To establish the pressure at which the band gap of Y2O3 (Ia-3) equaled 4.36 eV to within 0.01 eV, a series of PBE calculations was run in FLEUR. The crystal structures had been relaxed with PBEsol before these calculations. Only the settings 0, 4, 8 and 12 GPa were available for the calculations.

At 0 GPa, the initial run resulted in 4.26 eV. Since the opening run at an outermost setting fell short of the target, the search continued on the one remaining side, with 8 GPa, which yielded 4.45 eV. Drawing a straight line through the last two points gave an estimate of about 4.2 GPa. The nearest available setting was 4 GPa, which gave 4.36 eV. The result was accordingly accepted as matching the target of 4.36 eV, and the search was stopped.